### Choosing pressure to set the lattice parameter a of YB2 (P6/mmm)

At which pressure does the lattice parameter a of YB2 (P6/mmm) reach 3.192 Å, within 0.004 Å? I answer this with MACE-MPA-0 calculations in MACE. The settings I can compute are limited to 0, 3, 6 and 12 GPa.

Starting at 3 GPa, I get 3.246 Å.

So far the result is too high. Because pressure usually shortens the lattice parameters, the next run used 12 GPa. It gives 3.194 Å. It matches the target of 3.192 Å within the tolerance. Search complete.